### Tuning MgZn3O4 (Pm) to a set lattice parameter c through the share of Zn replaced by Cd

Target: a lattice parameter c of 5.987 Å for MgZn3O4 (Pm), within 0.030 Å. The share of Zn replaced by Cd is varied. Runs use r2SCAN in VASP. Runs are available only at 0, 33.3, 66.7 and 100 %.

First run: 33.3 %, giving 5.808 Å. This is below the target. To find the direction, a second run is made at 66.7 %. It gives 6.005 Å. This is within the tolerance. The search ends. An interpolation between the runs puts exactly 5.987 Å at about 63.6 %.